**Worked example: tuning the strain normal to the plane of Al3GaO6 (R3) through the biaxial strain in the (0001) plane**

The task in this exercise is to find the biaxial strain in the (0001) plane that brings the strain normal to the plane of Al3GaO6 (R3) to −0.6 %, to within 0.1 %, using LDA as implemented in the unnamed plane-wave code. Calculations are available only at the following settings: -1.5, -0.75, +0.75 and +1.5 %.

We begin at −0.75 % and obtain 0.4 %. Recall that a crystal that is stretched in a plane usually gets thinner across it. The value so far being too high, the next run takes +0.75 %, and the result is −0.4 %.

Still short of the target, so we continue to +1.5 %, which gives −0.9 %. No setting meets the target of −0.6 %. Its value falls between the results for +0.75 % and +1.5 %, which are neighbours, but both miss it. Of the two, +0.75 % comes closest at −0.4 %, and linear interpolation places the target at about +1.05 %.

All of the runs discussed in the steps above are summarised in the table that follows, in the order they were made.

| strain (%) | normal strain (%) |
|---|---|
| −0.75 | 0.4 |
| 0.75 | −0.4 |
| 1.5 | −0.9 |